## Tuning the lattice parameter c of In2CO (P3m1) by share of In replaced by Al

Target: a lattice parameter c of 5.43 Å within 0.04 Å for In2CO (P3m1). Variable: share of In replaced by Al. Calculations: PBEsol, VASP. Runs can be made only at 0, 25, 50, 75 and 100 %.

The first run is at 75 % and gives 5.11 Å. The result falls short of the target. To find the direction, a second run is made at 100 %, giving 4.07 Å. Wrong direction. Next run on the other side, at 50 %: 5.41 Å. This is within the tolerance, and the search ends.

All runs described above are listed below in the order in which they were made.

| share replaced (%) | c (Å) |
|---|---|
| 75 | 5.11 |
| 100 | 4.07 |
| 50 | 5.41 |